Finding the pressure that gives Pd (fcc) the melting point we want

To find the pressure at which the melting point of Pd (fcc) comes to 1843.7 K (within 20.0 K), I did a series of r2SCAN calculations with VASP. Melting points come from a machine-learned potential, with a correction to r2SCAN. Only 0, 1.5, 3 and 6 GPa are available as settings for these runs.

Starting at 0 GPa, the calculation gave 1492.0 K. Because the starting run was at the edge of the settings and fell short, the candidates narrowed to one side. Running 3 GPa gave 1713.7 K. Going by a straight line through the last two points, about 4.8 GPa should hit the target. The nearest setting, 6 GPa, gave 1842.1 K. This lands close enough to the target of 1843.7 K, and the search ended after three runs.